To establish the strain along [0001] under uniaxial stress at which the density of BaBiO3 (R-3) equaled 7.63 g/cm³ to within 0.01 g/cm³, a series of CHGNet 0.3.0 calculations was run in the chgnet package. Only the settings -3, -2, -1 and 0 % were available for the calculations.

The first run, at 0 %, gave 7.61 g/cm³. Because stretching a crystal usually lowers its density and the last result was too low, the search proceeded to −1 %. This run gave 7.64 g/cm³. This met the target of 7.63 g/cm³ within the tolerance, completing the search after two runs.